For GaCdAsS (R3m), we search for the share of Ga replaced by Al that brings the volume per atom to 24.590 Å³, within 0.030 Å³. Each run uses SevenNet-0 in SevenNet 0.13.0. Only the settings 0, 25, 50, 75 and 100 % are available for a run, and the search stays within them.

Starting at 75 %, we find 24.471 Å³.

We need a second point, because the value is too low and one run does not show the way. At 50 % we get 24.593 Å³. This meets the target of 24.590 Å³ within the tolerance, after two runs in total.